Here we search for the biaxial strain in the (100) plane that gives Ti3TaNb4Ru8 (P4mm) a density of 10.19 g/cm³, with a tolerance of 0.01 g/cm³, by running r2SCAN calculations in VASP. Runs are available at -0.5, 0, +0.5 and +1 % and at no other settings.

Starting at 0 %, the calculation returns 10.21 g/cm³. Our current value is too high. Because stretching a crystal usually lowers its density, the next run uses +0.5 %, and the result is 10.15 g/cm³. This search does not succeed. The neighbouring settings 0 % and +0.5 % give results on either side of the target of 10.19 g/cm³, but both are outside the tolerance. The closer result belongs to 0 %, at 10.21 g/cm³. Joining the two results with a straight line, we would expect the target at about +0.17 %.